**Finding the biaxial strain in the (0001) plane that gives Hf2Ta3V2C7 (R3m) a chosen density**

For Hf2Ta3V2C7 (R3m), we look for the biaxial strain in the (0001) plane at which the density equals 11.7 g/cm³ within 0.1 g/cm³. Each run uses PBEsol in VASP. We can run the calculation only at -1.2, 0, +1.2 and +2.4 %.

The search opens with a run at 0 %. It yields 12.1 g/cm³. So far the value is too high. Given that stretching a crystal usually lowers its density, the search turns to +1.2 %, where the calculation yields 11.9 g/cm³. A linear estimate from the last two runs places the target near +2.4 %. We run at +2.4 %, the closest available setting, and obtain 11.7 g/cm³. Here the result reaches the target of 11.7 g/cm³ within the tolerance, and the search ends.

The runs discussed so far are summarised in the following table, in chronological order.

| strain (%) | density (g/cm³) |
|---|---|
| 0 | 12.1 |
| 1.2 | 11.9 |
| 2.4 | 11.7 |